Calculations with PBEsol, performed in the unnamed plane-wave code, are used to find the biaxial strain in the (100) plane at which Sc3In2N5 (Immm) has a mean nearest-neighbour distance of 2.2521 Å, allowing a deviation of 0.0020 Å. Calculations are available only at the settings -1.5, 0, +1.5 and +3 %.

The first run, at 0 %, gives 2.2388 Å. The value so far is too low. Since stretching a crystal usually moves its atoms apart, the next run used +1.5 %, which gave 2.2514 Å. This meets the target of 2.2521 Å within the tolerance, and the search concludes after two runs.